Sought: which of 10 crystals of space group C2/m has a volume per atom of 31.26 Å³, within 0.60 Å³. The volume per atom is calculated with rVV10 in the unnamed plane-wave code, one candidate at a time.

For guidance, the already known mean atomic mass of every candidate is tabulated below.

```
candidate  mean atomic mass (u)
SiSeBr2                    66.7
GaTe                       98.7
VMoS4                      45.9
AlB3P4                     22.9
VPtSe2S2                   78.0
NbPtSe2S2                  85.0
AlB3N4                     14.4
AlB3As4                    44.9
GePb3Se4                  126.3
CoPS3                      37.2
```

Previous results for crystals of space group C2/m indicate that a higher mean atomic mass mostly comes with a larger volume per atom. Candidates were chosen with this in mind.

For AlB3N4, taken first, the volume per atom is 9.32 Å³. Since the last value falls short of the target, a candidate with a higher mean atomic mass is chosen. GePb3Se4 (126.3 u) gives 30.97 Å³. The target of 31.26 Å³ is met by this crystal. The search is complete after two runs.